# Which of the elemental crystals has the wanted Fermi velocity

We look for a crystal with a Fermi velocity of 3.628 ×10⁵ m/s, allowing 0.500 ×10⁵ m/s. There are 14 candidates, all elemental crystals. The calculations use PW91 in SIESTA 5.4.2, one candidate at a time. Each candidate has a known mean nearest-neighbour distance from earlier calculations. See the table.

| candidate | structure | mean nearest-neighbour distance (Å) |
|---|---|---|
| Na | fcc | 3.727 |
| Ti | fcc | 2.908 |
| Cd | hcp | 3.056 |
| Mo | fcc | 2.835 |
| Ta | fcc | 2.987 |
| Ni | fcc | 2.479 |
| Au | fcc | 2.954 |
| Al | I4_1/amd | 2.750 |
| Pd | P6_3/mmc | 2.778 |
| Sn | Pm-3m | 3.105 |
| Bi | Pm-3m | 3.285 |
| Al | fcc | 2.862 |
| Ag | hcp | 2.947 |
| Co | P6_3/mmc | 2.483 |

Earlier results for elemental crystals help here. In these, the Fermi velocity is mostly higher when the mean nearest-neighbour distance is larger.

1. Sn is calculated first. Its Fermi velocity is 13.070 ×10⁵ m/s.
2. This is too high, so we need a smaller mean nearest-neighbour distance. Co has 2.483 Å. Its result is 3.317 ×10⁵ m/s.

So this is the crystal we wanted. It meets 3.628 ×10⁵ m/s.